Calculations with LDA+U in SIESTA were used to determine the thickness of a film with (001) faces for which TiO2 (Pnma) reaches a band gap of 2.37 eV, within 0.02 eV. The geometries used here come from earlier relaxations with r2SCAN. Calculations are available only at 4.5, 9, 13.5 and 18 Å, so the answer is limited to these settings.

The first run, at 9 Å, gives 2.79 eV. The value is above the target, but a single run gives no direction, so we tried 4.5 Å next and obtained 2.37 eV. With this the target of 2.37 eV is met within the tolerance, and the search is complete.